Adjusting the biaxial strain in the (10-10) plane to reach a required minimum direct gap of CaMg2Sb2 (P-3m1)

The question is at which biaxial strain in the (10-10) plane the minimum direct gap of CaMg2Sb2 (P-3m1) reaches 1.280 eV, within 0.010 eV. This is answered by calculations with LDA in SIESTA. It should be kept in mind that calculations are possible at -1.2, 0, +1.2 and +2.4 % and at no other settings.

Starting at 0 %, the result is 1.365 eV. The value is above the target. Since a single run does not show which way to go, a second one was made at -1.2 %, giving 1.281 eV. This falls within the tolerance, so the search is complete after two runs.